This part of the data set records a search for the pressure that brings the lattice parameter c of Th2BiN2 (I4/mmm) to 13.536 Å, to within 0.020 Å, using calculations with optB86b-vdW in VASP. Calculations in this data set can be run only at 0, 1, 2 and 4 GPa, and no intermediate settings are available.

The first run, at 0 GPa, gives 13.932 Å.
The result up to here was too high. Given that pressure usually shortens the lattice parameters, the appropriate next setting was 2 GPa, and it gave 13.722 Å.
A linear estimate from the last two runs places the target near 3.8 GPa, so the next run is made at the nearest available setting, 4 GPa. It yields 13.533 Å.
This meets the target of 13.536 Å within the tolerance, and the search stopped after three runs in total.